## Density of MoC (WC type) as a function of pressure

I wanted to know at which pressure the density of MoC (WC type) reaches 8.81 g/cm³, within 0.01 g/cm³. I answered this with calculations using RPBE in SIESTA. I can only run the calculation at the following settings: 0, 3, 6, 9 and 12 GPa.

My first run was at 0 GPa, and the result is 8.53 g/cm³. So far the value is too low. Since pressure raises the density, I moved to 6 GPa, which gives 8.68 g/cm³.

Taking the last two runs and joining them by a straight line gives about 11.2 GPa for the target. Running 12 GPa, the closest available, gives 8.81 g/cm³. The result meets the target of 8.81 g/cm³ within the tolerance, so the search ends after three runs.